It was to be found which of 8 crystals of space group R3 reaches a band gap of 3.8 eV, within 0.1 eV. For this, the candidates were calculated one at a time with PBE0@PBE, using GPAW. Structural relaxation had been carried out beforehand with LDA.

The following table lists the mean atomic mass of each candidate, as already known:

```
candidate	mean atomic mass (u)
NaLiTaNbO6	40.0
ZnCdSn2O6	51.1
Mg2SiGeO6	24.5
NaLiTa2O6	48.8
NaLiNb2O6	31.2
Cd6TeSe5	99.7
SnPbBi2O6	84.0
Li2TaNbO6	38.4
```

Among crystals of space group R3, earlier results indicate that the band gap is mostly smaller where the mean atomic mass is higher. This served as a guide in the search.

1. The first candidate taken was NaLiTa2O6, and its band gap came out as 6.0 eV.
2. The result exceeded the target, and SnPbBi2O6, whose mean atomic mass was 84.0 u, was chosen for its higher mean atomic mass. It gave 3.8 eV.

This crystal is therefore the one that was looked for, and the search was ended there.